A search over biaxial strain in the (0001) plane for the wanted in-plane stress of AlAs (wurtzite)

Here is the question. At which biaxial strain in the (0001) plane does the in-plane stress of AlAs (wurtzite) reach −4.282 GPa, within 0.600 GPa? We answer it with r2SCAN calculations in VASP. The catch is that runs exist for -3, -1.5, +1.5 and +3 % and for nothing in between.

The search begins at +3 %, which gives 4.786 GPa. The value came out too high. What we know is that more stretching needs more tensile stress. So −1.5 % is the sensible next step. It gives −2.791 GPa. From a straight line through the last two runs, the target sits at roughly −2.4 %. Running at −3 %, the closest option, gives −5.834 GPa. The target −4.282 GPa is between two neighbouring settings, −3 % and −1.5 %. Each result is outside the tolerance. The closer of the two is −1.5 %, which gives −2.791 GPa. If we connect the two results with a straight line, it reaches the target at about −2.2 %.

Every run described above is in the next table. The rows follow the order of the runs.

| strain (%) | in-plane stress (GPa) |
|---|---|
| 3 | 4.786 |
| −1.5 | −2.791 |
| −3 | −5.834 |